For AlN (zinc blende), the share of Al replaced by Zn giving a lattice parameter a of 4.4210 Å within 0.0010 Å is located with PET-OMat-S calculations in UPET. Computations were restricted to 0, 3.7, 6.25 and 12.5 %.

A first run at 12.5 % gives 4.4316 Å. With the first run at an end of the range and its value too high, the remaining candidates all lie on one side. 6.25 % comes next and yields 4.4209 Å. This meets the target within tolerance, which ends the search. Interpolation between the runs places exactly 4.4210 Å at about 6.31 %.